# Search over the biaxial strain in the (001) plane for a target density of FeNi3 (Cu3Au type)

Using rev-vdW-DF2 in VASP, we searched for the biaxial strain in the (001) plane at which the density of FeNi3 (Cu3Au type) came to 8.953 g/cm³, within 0.010 g/cm³. Runs were possible only at the settings -1, 0, +1 and +2 %, so the calculations were limited to these values.

The first setting tried was +2 %, and the result was 8.729 g/cm³. At this point the value was too low. From physics, stretching a crystal usually lowers its density. Following this, +1 % was run next and gave 8.796 g/cm³. A straight line through the last two runs reached the target at about -1.3 %. The nearest available setting was -1 %, which gave 8.953 g/cm³. As this was close enough to 8.953 g/cm³, the search was finished.